Biaxial strain in the (0001) plane needed to reach a target mean nearest-neighbour distance in Zn2CdHgS4 (P3m1)

At which biaxial strain in the (0001) plane does the mean nearest-neighbour distance of Zn2CdHgS4 (P3m1) reach 2.390 Å, within 0.001 Å? This is answered here by calculations with PET-OMAD-S in UPET. The data set covers the settings 0, +1, +2 and +3 % and no others.

The search starts at +2 %, and the value there is 2.397 Å. The value so far is too high. Since stretching a crystal usually moves its atoms apart, the next setting to try is 0 %, which gives 2.382 Å.

Drawing a straight line through the last two points gives about +1.1 % for the target. The nearest setting we can use is +1 %. It gives 2.390 Å. This is close enough to 2.390 Å to stop, after three runs in total.